At which biaxial strain in the (010) plane does the minimum direct gap of AlInB2N4 (Pm) come to 1.582 eV, within 0.050 eV? We find out with HSE06@PBE in GPAW. All structures are first relaxed with r2SCAN. Only then do we compute the values. We can run the calculation only at 0, +1, +2 and +3 %.

Run one uses 0 % and yields 2.169 eV. The first run used a setting at one end of the range and gave a value that is too high. Only settings on one side remain. The next run therefore uses +1 %, which gives 1.923 eV. The last two runs give a linear estimate of about +2.4 %. We choose +2 %, the closest setting, and find 1.678 eV. The value moves toward the target but stops short. We push on to +3 %. This gives 1.433 eV. Two neighbouring settings, +2 % and +3 %, enclose the target of 1.582 eV. Still, both results miss the tolerance, and no setting lies between them. We take +2 % as the closest, at 1.678 eV. The straight-line estimate for the target is about +2.4 %.